**Screening crystals that contain tin by electronic permittivity**

Which of 11 crystals that contain tin has an electronic permittivity of 4.6, within 0.6? To answer this, PBE calculations in the unnamed plane-wave code were run for one candidate at a time.

Earlier calculations had already given the minimum direct gap for every candidate. These values are shown in the table.

```
candidate,structure,minimum direct gap (eV)
MgSnB2O6,R-3,3.69
TiPtSn,half-Heusler,1.45
Mg2SnO4,spinel,1.94
Si4GeSnN8,Pm,2.73
SnO2,C222_1,2.09
CsTlSnF6,P3m1,5.05
SiSn3C4,P-43m,1.67
SiGe2Sn3C6,Cm,1.53
HfSnO4,Cmmm,2.16
HfPtSn,half-Heusler,1.85
ZrPtSn,half-Heusler,1.59
```

Earlier results for crystals that contain tin showed that those with a larger minimum direct gap mostly had a lower electronic permittivity. This trend guided the choice of candidates.

For SiSn3C4, the first candidate, the result was 9.5. Since the value exceeded the target, Si4GeSnN8 was chosen for its larger minimum direct gap of 2.73 eV. Its result was 4.8. This crystal met the target, so the search stopped here.